The question is at what pressure the volume per atom of Sb4Te5Se (Cm) reaches 28.5 Å³, to within 0.2 Å³. It is answered by calculations with rev-vdW-DF2 in Quantum ESPRESSO. We can run at 0, 1, 2, 3 and 4 GPa and at no other settings.

First run at 0 GPa: 31.8 Å³. Because pressure lowers the volume per atom, and the current value is too high, 2 GPa is the setting to try next. It gives 29.8 Å³. Drawing a straight line through the last two points puts the target near 3.3 GPa. We run the nearest available setting, 3 GPa, and get 29.1 Å³. The last two runs, joined by a straight line, point to roughly 3.9 GPa. Running at 4 GPa, the nearest available, gives 28.5 Å³. This meets the target of 28.5 Å³ to within the tolerance, and the search ends.

Table of runs below, listed in the order they were carried out.

```json
[
  {"pressure (GPa)": 0, "volume per atom (Å³)": 31.8},
  {"pressure (GPa)": 2, "volume per atom (Å³)": 29.8},
  {"pressure (GPa)": 3, "volume per atom (Å³)": 29.1},
  {"pressure (GPa)": 4, "volume per atom (Å³)": 28.5}
]
```